# Locating the biaxial strain in the (0001) plane at which MnSnO3 (R3c) reaches a target mean nearest-neighbour distance

This section describes a search: at which biaxial strain in the (0001) plane does the mean nearest-neighbour distance of MnSnO3 (R3c) come to 2.040 Å, within 0.002 Å? The calculations were done with rigid-ion Morse, using LAMMPS. Only the settings -4.5, -3, -1.5 and 0 % can be computed, and the search is restricted to these values.

A first run at 0 % yields 2.051 Å. The result so far is too high, and stretching a crystal usually moves its atoms apart. On that basis the search continues with -1.5 %, which returns 2.039 Å. This meets the target of 2.040 Å within the tolerance, so no further runs are needed.